Finding the pressure at which TiSi (Pnma) reaches a given lattice parameter c

TiSi (Pnma): which pressure gives a lattice parameter c of 4.84 Å, to within 0.01 Å? Calculations with PBE in VASP should answer this. Calculations are limited to the settings 0, 5, 10 and 20 GPa.

At 0 GPa the result is 5.01 Å. As the value is too high and pressure usually shortens the lattice parameters, the search moves to 10 GPa. This gives 4.92 Å. A straight line through the last two runs reaches the target at about 18.9 GPa. Nearest available setting is 20 GPa, which gives 4.84 Å. Inside the tolerance, so search finished. Total: three runs.